The aim is to find, among 13 crystals of space group P4/nmm, one whose density is 9.30 g/cm³ to within 0.30 g/cm³. Each candidate is calculated in turn with PET-OMat-S, using UPET 0.3.1. We already have the mean atomic mass for all candidates, as listed below.

```
candidate	mean atomic mass (u)
LaCu2Sn2	101
TiTaCu	97
TaCrN	82
Cd2TeSe	108
NaSrP	47
Li2Sb	45
GaCuSi	54
NiIrGe	108
LaIr2Si2	116
HfPbN2	103
TiMnCo4Sn2	72
MoSiGe	66
NaGdInHg	124
```

In earlier results for crystals of space group P4/nmm, the ones whose mean atomic mass is higher mostly have a density that is higher, so the mean atomic mass is a useful guide here. Our first calculation is for MoSiGe and gives 7.51 g/cm³. Too low a value calls for a higher mean atomic mass. The candidate TaCrN, with 82 u, is calculated next and gives 12.16 g/cm³. From a straight line through the last two results, the target lies at a mean atomic mass of about 72 u. The best match left is TiMnCo4Sn2, with 72 u, and it gives 8.67 g/cm³. We are closing this search with no hit. Judging by the results so far and the rule we searched by, the mean atomic mass of the wanted crystal should lie between 72 u and 82 u. None of the untried candidates has a mean atomic mass in that interval. The closest was TiMnCo4Sn2, with 8.67 g/cm³.